We looked for the share of Nb replaced by Mo that brings the lattice parameter c of Ta2Nb3WC3N3 (P31m) to 5.5419 Å, with a tolerance of 0.0008 Å, using PET-OMat-S in UPET 0.3.1. Our choice was restricted to the settings we could actually run, which were 0, 33.3, 66.7 and 100 %.

The first run, at 66.7 %, gives 5.5464 Å.
Since this is too high and we do not yet know which way the value changes, we also ran 0 %, which gives 5.5588 Å.
Drawing a straight line through the last two results puts the target near 91 %, so we ran the closest available setting, 100 %, and got 5.5424 Å.
We stopped here, since this result is within the tolerance. In total the search took three runs.